# Searching films that contain chlorine for a chosen electron affinity

An electron affinity of 1.4 eV, within 0.1 eV, is wanted from one of 12 films that contain chlorine. Calculations with PBEsol in GPAW test the candidates one after another. All crystal structures had been relaxed with PBE before these calculations. The table below shows the band gap of each candidate, as found in earlier calculations.

| candidate | crystal structure | film | band gap (eV) |
|---|---|---|---|
| TlCl(001) | rock salt | 13.1 Å | 2.9 |
| Li2BrCl(110) | P4/mmm | 5.3 Å | 5.6 |
| CuCl(10-10) | wurtzite | 13.3 Å | 0.9 |
| LiYNCl(11-20) | R3m | 7.0 Å | 2.0 |
| Rb2TiCl6(111) | Fm-3m | 17.7 Å | 2.2 |
| Cs2PbCl6(111) | Fm-3m | 18.8 Å | 1.5 |
| LiAg3Cl4(100) | C2/m | 19.1 Å | 1.4 |
| KCl(110) | CsCl type | 13.6 Å | 4.2 |
| CsRbPtCl6(110) | F-43m | 11.0 Å | 1.8 |
| BaCl2(110) | fluorite | 15.5 Å | 4.8 |
| Tl2Ag2AsCl(100) | Pmn2_1 | 4.6 Å | 1.2 |
| Cd2P3Cl(001) | C2/c | 3.8 Å | 1.6 |

A guide for films that contain chlorine: when the band gap is larger, the electron affinity is mostly smaller. Earlier results show this.

Starting with Cs2PbCl6(111), we obtain 5.5 eV. This lies above the target. We move to a larger band gap and pick BaCl2(110) (4.8 eV). It gives 1.4 eV. The target was 1.4 eV, and this crystal meets it. We stop after two runs.